# Which biaxial strain in the (001) plane gives Sr2TiRuO6 (P4/mbm) the strain normal to the plane we want

At what biaxial strain in the (001) plane does the strain normal to the plane of Sr2TiRuO6 (P4/mbm) come to 0.9 % (within 0.2 %)? To find out, we ran SevenNet-l3i5 calculations in SevenNet. The available settings are -2, -1, +1 and +2 %, and no others can be run.

At -2 %, the first calculation gives 1.7 %. Running -1 % next gives 0.8 %. The choice of side comes from the fact that a crystal that is stretched in a plane usually gets thinner across it, and the value before it was too high. This falls inside the tolerance, so the search is finished.